Selecting one of the crystals with the half-Heusler structure by its isotopically pure lattice thermal conductivity at 300 K

Which of 16 crystals with the half-Heusler structure reaches an isotopically pure lattice thermal conductivity at 300 K of 28 W/(m K), within 1 W/(m K)? To answer this, I computed the isotopically pure lattice thermal conductivity at 300 K of one candidate at a time with PET-OMat-S in UPET.

Table 1 lists the Debye temperature of each candidate, taken from earlier calculations.

```
candidate  elastic Debye temperature (K)
TiNiGe                             462.0
HfNiSi                             420.6
ScPdSb                             316.8
YNiBi                              283.9
TiPtSi                             367.5
TaCoSn                             338.3
LuPdSb                             256.4
HfPdGe                             283.9
ScNiSb                             398.4
ScPtSb                             281.8
LuNiSb                             320.1
TiPdGe                             357.1
HfPtSi                             314.3
ZrCoAs                             431.2
ScAuSn                             250.1
VRuSb                              273.9
```

I chose candidates using a trend seen in earlier results for crystals with the half-Heusler structure: those with a higher Debye temperature mostly also have a higher isotopically pure lattice thermal conductivity at 300 K.

I began with TiPdGe and found an isotopically pure lattice thermal conductivity at 300 K of 25 W/(m K). The result lies below the target, which calls for a higher Debye temperature. I took TiPtSi, at 367.5 K, and its calculation gave 28 W/(m K). This crystal is therefore the one I was looking for.